The task is to find which of 13 crystals of space group C2/m that contain platinum has a density of states near the Fermi level of 1.276 states/eV per atom, within 0.040 states/eV per atom. The density of states near the Fermi level is calculated with PBE in GPAW, one candidate at a time. Previous calculations provide the volume per atom for all candidates. They are shown in the table that follows.

| candidate | volume per atom (Å³) |
|---|---|
| CoNi2Pt | 12.3 |
| Cu2PdPt | 14.0 |
| Na4PtRuSb4 | 25.8 |
| FeNi2Pt | 12.6 |
| AlCu2Pt | 13.6 |
| Pt2RuTe6 | 25.4 |
| Pt2RhTe6 | 25.4 |
| MnNi2Pt | 12.9 |
| Pt4SiGe | 16.5 |
| Al3Pt | 15.6 |
| Cu2Pt | 13.4 |
| Fe3Ni2Pt | 12.3 |
| Pt2IrTe6 | 25.5 |

Among crystals of space group C2/m that contain platinum, a larger volume per atom has mostly gone together with a lower density of states near the Fermi level in earlier results, and the search makes use of this.

Starting with Cu2PdPt, we find a density of states near the Fermi level of 0.480 states/eV per atom. This is too low, so the next candidate should have a smaller volume per atom: CoNi2Pt, with a volume per atom of 12.3 Å³. It gives 1.268 states/eV per atom. This crystal satisfies the search, which ends here after two runs.